### Which pressure gives IrO2 (rutile) the desired volume per atom

We seek the pressure that brings the volume per atom of IrO2 (rutile) to 10.40 Å³. The tolerance is 0.01 Å³. Calculations use PBEsol in the unnamed plane-wave code. Calculations are available only at 0, 1.5, 3 and 4.5 GPa.

At 0 GPa, the result is 10.51 Å³. Because pressure lowers the volume per atom, a result that is too high points to 1.5 GPa. That setting gives 10.46 Å³.

A linear estimate from the last two runs gives about 3.3 GPa. We run at 3 GPa, the closest setting, and obtain 10.40 Å³. The target is reached within the tolerance. In total, three runs were made.